# Selection of a crystal by net spin moment per atom from films with (11-20) faces

The task was to identify which of 8 films with (11-20) faces has a net spin moment per atom of 0.94 μB within 0.01 μB. The net spin moment per atom was computed successively for individual candidates with PW91 in SIESTA. Prior to these calculations, the geometries were relaxed with PBEsol. As a starting point, the table below lists the density of states near the Fermi level of each candidate as obtained in earlier calculations.

```
candidate           crystal structure                    film  DOS within 0.2 eV of the Fermi level (states/eV per atom)
Co3Ni3Pd2Pt(11-20)                  –  8 Å, Pt at the surface                                                       1.22
FeMo2(11-20)                CdI2 type                   8.7 Å                                                       0.90
InCo3Ni3Pd2(11-20)                  –  8 Å, In at the surface                                                       1.22
Fe2TeSe(11-20)                  P-6m2                   5.8 Å                                                       1.01
Fe2Ni2AsP(11-20)                 R-3m                   5.6 Å                                                       0.85
FeCo3Ni3Pd2(11-20)                  –  8 Å, Fe at the surface                                                       1.14
CoNiPd(11-20)                       –  8 Å, Pd at the surface                                                       1.16
MnPdTe2(11-20)                  P-3m1                   6.2 Å                                                       0.52
```

Among films with (11-20) faces, a higher density of states near the Fermi level has mostly been found together with a larger net spin moment per atom in earlier results, and the selection of candidates was guided accordingly.

1. The first candidate, CoNiPd(11-20), gives a net spin moment per atom of 0.97 μB.
2. With the value above the target, the search moved to FeCo3Ni3Pd2(11-20), a crystal with a lower density of states near the Fermi level (1.14 states/eV per atom), which gives 1.27 μB.
3. The value for FeCo3Ni3Pd2(11-20) departs further from the target, against the expected trend, so the density of states near the Fermi level evidently does not determine the outcome alone. To lower the result, we selected a crystal with a lower density of states near the Fermi level: Fe2Ni2AsP(11-20), at 0.85 states/eV per atom. Its calculation yields 0.52 μB.
4. A straight line through the two most recent results meets the target at a density of states near the Fermi level near 1.01 states/eV per atom. The nearest remaining candidate, Fe2TeSe(11-20) with 1.01 states/eV per atom, gives 0.94 μB.

This crystal thus satisfies the target of 0.94 μB within the tolerance and is the one sought.